In8Te4Se3S (single layer): dependence of the film height on biaxial strain in its plane

The aim is to find the biaxial strain in its plane at which the film height of In8Te4Se3S (single layer) equals 5.335 Å to within 0.007 Å. Calculations were performed with PBEsol in VASP. Calculations are available only at 0, +0.75, +1.5 and +3 %.

At 0 %, the first calculation yields 5.470 Å. A value that is too high at the very end of the range leaves only the settings on one side to be tried, and the search accordingly moved to +1.5 %, where the result was 5.404 Å. Drawing a straight line through the last two points places the target at about +3.07 %. The run at +3 %, the nearest available setting, gives 5.336 Å. The result agrees with the target of 5.335 Å within the tolerance, so no further runs were made.